Aim: find the biaxial strain in the (001) plane at which Sc2SiGeO7 (Cm) has a band gap of 4.575 eV, within 0.009 eV, using PBE in VASP 6.6.1. All crystal structures had been relaxed with another method, PBEsol, before these runs. Calculations can be done at -1.6, -0.8, 0, +0.8 and +1.6 % and at no other settings.

A first run at 0 % yields 4.531 eV. Too low. One run gives no direction, so the second is at −1.6 %, giving 4.618 eV.

From the last two runs, a straight line points to about −0.81 %. Running at the nearest setting, −0.8 %, gives 4.576 eV. This is within tolerance of the target, so the search ends.